## Pressure required for a target lattice parameter a in GeN2 (Pa-3)

Question: at which pressure does the lattice parameter a of GeN2 (Pa-3) reach 4.64 Å, within 0.01 Å? The answer is obtained from SevenNet-l3i5 calculations in SevenNet. Calculations are available only at 0, 5, 10, 15 and 20 GPa.

At 0 GPa, the calculation yields 4.76 Å. The result is too high. The next setting, 10 GPa, was taken on the side indicated by the fact that pressure usually shortens the lattice parameters. It gave 4.69 Å.

A straight line through the last two runs reaches the target at about 17.1 GPa. The nearest available setting is 15 GPa, which gives 4.66 Å. A straight line through the last two results puts the target near 18.3 GPa. At 20 GPa, the nearest setting available, the value is 4.64 Å. The deviation from the target 4.64 Å is within the tolerance, so the search stops here.